We search 10 crystals that contain oxygen for a mean nearest-neighbour distance of 1.877 Å, within 0.030 Å, calculating one candidate at a time with SevenNet-0 in SevenNet. The known mean atomic mass of the candidates is as follows.

```
candidate       structure  mean atomic mass (u)
LaYV2O8               I-4                 38.14
Ba6SnPbO2           Fm-3m                118.19
Ca2TeO               R-3m                 55.94
Zr2Hf2SiGe3O16      P-4m2                 43.39
HfSiGeSnO8             P2                 43.83
BaSrPb2O6            Imm2                 73.53
RuO2               rutile                 44.36
WPb2O5               C2/m                 84.78
LuYAl2O6           P4/mmm                 41.38
Ba3SrTa2O9          P-3m1                 67.03
```

Among crystals that contain oxygen, a higher mean atomic mass has mostly gone with a larger mean nearest-neighbour distance in earlier results, and the search uses this as a guide.

1. The first candidate is BaSrPb2O6, with a mean nearest-neighbour distance of 2.283 Å.
2. Being above the target, this calls for a lower mean atomic mass. RuO2, at 44.36 u, gives 1.964 Å.
3. This lies above the target. With its lower mean atomic mass of 38.14 u, LaYV2O8 is calculated next and gives 1.870 Å.

This result lies within the tolerance, so this crystal is the one looked for.